The task is to find, among 12 crystals that contain sodium, one whose minimum direct gap is 4.647 eV, within 0.100 eV. Candidates are calculated one after another with AM05 in Elk. Structural relaxation was done beforehand, with PBEsol. For each candidate, the mean atomic mass is known in advance:

```
candidate                  mean atomic mass (u)
NaClF2 (R-3m)                                24
NaAgBrCl (R3m)                               62
NaF (rock salt)                              21
NaNbO3 (cubic perovskite)                    33
K2Na2I2O (I4/mmm)                            56
NaScO2 (R-3m)                                25
NaIF2 (R-3m)                                 47
NaSbO2 (P4mm)                                44
NaTaO3 (cubic perovskite)                    50
NaH (rock salt)                              12
NaAgBrF (R3m)                                57
NaAlGe (half-Heusler)                        41
```

Earlier results for crystals that contain sodium show that those with a higher mean atomic mass mostly have a smaller minimum direct gap. We use this to guide the choice.

The calculation for NaF, our first candidate, gives a minimum direct gap of 6.336 eV.

The last value is too high. A higher mean atomic mass points to NaNbO3, at 33 u, which gives 2.401 eV.

Drawing a straight line through the two latest results gives a mean atomic mass of about 26 u. We take NaScO2, at 25 u the closest of those left, and get 4.707 eV.

That matches the target within the tolerance. This crystal is the one we were looking for.